### Band gap of Mg2ZnCdS4 (I-42m) as a function of biaxial strain in the (001) plane

The question addressed here is at which biaxial strain in the (001) plane the band gap of Mg2ZnCdS4 (I-42m) comes to 3.603 eV, allowing a deviation of 0.009 eV. Calculations with mBJ, run in VASP, are used to answer it. The geometries come from an earlier relaxation with PBE and were kept as they were for the present calculations. Calculations in this data set can be run only at -2.4, -1.2, 0, +1.2 and +2.4 %, and no intermediate settings are available.

Starting at 0 %, the value obtained is 3.745 eV. Being too high, this first value calls for a second run to find the direction. At +1.2 % the result is 3.696 eV. According to a linear estimate based on the last two runs, the target is reached at about +3.5 %. The nearest available setting is +2.4 %, where the result is 3.600 eV. The result falls within the tolerance around the target 3.603 eV, which ended the search after three runs.